Notes on share of N replaced by P and the target lattice parameter a of TaW2CN2 (Cm)

Question: at which share of N replaced by P does the lattice parameter a of TaW2CN2 (Cm) reach 7.5955 Å, within 0.0080 Å? Calculations with SevenNet-l3i5 in SevenNet 0.13.0 are used to find out. We can set up runs at 0, 8.33, 16.67 and 25 % and at no other setting.

At 8.33 % the result is 7.6717 Å.

With the value above target, the next run goes to 0 % to see the trend. It gives 7.6004 Å.

This meets the target of 7.5955 Å. Search ends.